**Picking a crystal by electron affinity from among single layers**

Let's find a crystal among 13 single layers whose electron affinity is 4.09 eV, within 0.07 eV. We run GPAW 26.7.0 with PBE on one candidate at a time. Before any of this, the structures had already been relaxed with PBEsol. We start from what earlier calculations tell us about the band gap of each candidate:

```
candidate    band gap (eV)
Hf2SeS3               0.74
Bi3SbTe3Se3           0.50
WMo2S6                1.73
SnPbO2                2.52
Hf2SnS6               1.02
HfSn3S8               0.98
Sb2As2Te3S3           0.31
Ge5P6C                0.77
ZrHfP2ICl             1.11
Hf2SnO6               3.42
ZrHfSn2S8             0.23
CrBr3                 1.67
Bi3SbTeSe5            0.75
```

To choose the next candidate, we lean on earlier results for single layers, which show that those with a larger band gap mostly have a smaller electron affinity.

Our first choice is Ge5P6C, and we get 4.78 eV. The result exceeds the target. The next choice, CrBr3, has a larger band gap of 1.67 eV and gives 4.48 eV. A straight line through the last two results puts the target at a band gap of about 2.84 eV. Of the crystals left, SnPbO2 comes closest with 2.52 eV, and it gives 2.15 eV. Linearly, the last two results point to a band gap near 1.81 eV. The closest candidate still open is WMo2S6 at 1.73 eV, which gives 4.13 eV. This result is close enough to 4.09 eV, which makes it the crystal we were after.